Among 12 crystals that contain magnesium, one with an effective electron mass of 0.382 mₑ, within 0.020 mₑ, is sought. The effective electron mass is calculated for one candidate at a time at the PBEsol level with VASP. The following table lists the candidates together with their minimum direct gap, taken from earlier calculations.

```
candidate           minimum direct gap (eV)
Mg2ZnCdO4 (Amm2)                       1.49
CaMg2ZnCd2Se6 (Cm)                     1.44
Mg8Se3S5 (P3m1)                        2.59
Mg3Zn3W2N8 (Pm)                        3.15
LaMgScO4 (I4mm)                        2.88
Mg3Cd3Te5Se (P3m1)                     0.71
Mg2SiSnO6 (R3)                         3.61
Mg4ZnCdAs4 (Pm)                        0.50
Mg6Te5Se (Cmmm)                        0.59
SrMg2Sb2 (P-3m1)                       1.52
KNaMgF4 (I4mm)                         6.28
Mg2ZnCdS4 (P3m1)                       1.87
```

For crystals that contain magnesium, it is known from earlier results that the effective electron mass is mostly larger where the minimum direct gap is larger. This relation is applied when candidates are chosen. A value of 0.567 mₑ is obtained for KNaMgF4, the first candidate. As the result is too high, Mg2SiSnO6 is calculated next, its minimum direct gap of 3.61 eV being smaller. It yields 0.370 mₑ. This result is within the tolerance, so this crystal was identified as the one sought.